The task is to find, among 10 crystals that contain tin, a crystal with a shear modulus of 14.69 GPa, within 2.00 GPa. Candidates are calculated one at a time with PET-OMat-S in UPET 0.3.1. Earlier calculations give the following values of mean nearest-neighbour distance for the candidates.

```
candidate   structure  mean nearest-neighbour distance (Å)
CsYSn2O6       P4/mmm                                2.217
GaCuAg5Sn        Pmm2                                2.839
HfTi2SnO8          P2                                1.964
Si5Ge2SnC4       Pmm2                                2.067
SiSn             Pmma                                2.540
YMgGaSnN4          Pm                                2.067
NiPdSn8          C222                                2.752
TaSnS8           P422                                2.234
CdSnAsP            Cc                                2.591
Si12SnC3         P3m1                                2.110
```

Earlier results for crystals that contain tin show that a larger mean nearest-neighbour distance mostly comes with a lower shear modulus. This trend guides the choice of candidates. Candidate 1 is Si5Ge2SnC4, and the result is 70.80 GPa. The value lies above the target, so GaCuAg5Sn, whose mean nearest-neighbour distance is larger at 2.839 Å, is calculated next. It gives 15.81 GPa. This matches the target within the tolerance, so this crystal is the one sought.